The question: at which share of Sn replaced by C does the density of Si3Sn (P3m1) reach 2.65 g/cm³, within 0.04 g/cm³? We answer it with PBE calculations in GPAW 26.7.0. Runs are possible only at 0, 25, 50, 75 and 100 %.

The first run is at 50 %. It gives 3.29 g/cm³.
That is above the target. A single run cannot tell the direction, so we also try 0 %. It gives 3.52 g/cm³.
Wrong direction. Next run: 75 %, on the other side. Result: 2.97 g/cm³.
Right direction, too short a step. Next run: 100 %. Result: 2.68 g/cm³.
Close enough. The search stops after four runs.

Table of runs, in the order made:

```
share replaced (%)  density (g/cm³)
50                             3.29
0                              3.52
75                             2.97
100                            2.68
```